## Selection of crystals with the rock-salt structure by minimum direct gap

Calculations with LDA in PySCF 2.15.1 are used to search 11 crystals with the rock-salt structure for a minimum direct gap of 2.790 eV, within 0.200 eV. One candidate is calculated at a time. All crystal structures had been relaxed with PBEsol before the present calculations were made. Known values of the mean atomic mass for the candidates are as follows.

| candidate | mean atomic mass (u) |
|---|---|
| NaI | 74.95 |
| SrSe | 83.30 |
| MgO | 20.15 |
| KF | 29.05 |
| SrS | 59.84 |
| GeTe | 100.11 |
| SrTe | 107.61 |
| RbI | 106.18 |
| PbS | 119.63 |
| CaSe | 59.52 |
| KI | 83.00 |

Earlier results for crystals with the rock-salt structure show that those with a higher mean atomic mass mostly have a smaller minimum direct gap. This guides the choice of the next candidate.

For KF, the first candidate, the calculated minimum direct gap is 6.027 eV. With the result too high, a candidate with a higher mean atomic mass is selected, namely SrSe at 83.30 u. It yields 2.698 eV. The crystal sought has thus been found after two runs.